The density of AlGaIn6N8 (P3m1) is to reach 6.47 g/cm³ within 0.01 g/cm³. The strain along [0001] under uniaxial stress needed is found by calculations with PET-OMat-S in UPET. The available settings are limited to -4.5, -3, -1.5 and 0 %.

First run at -3 % gives 6.43 g/cm³. The value so far is too low. Since stretching a crystal usually lowers its density, the next setting is -4.5 %, which gives 6.47 g/cm³. The search is complete after two runs, as this result lies within tolerance.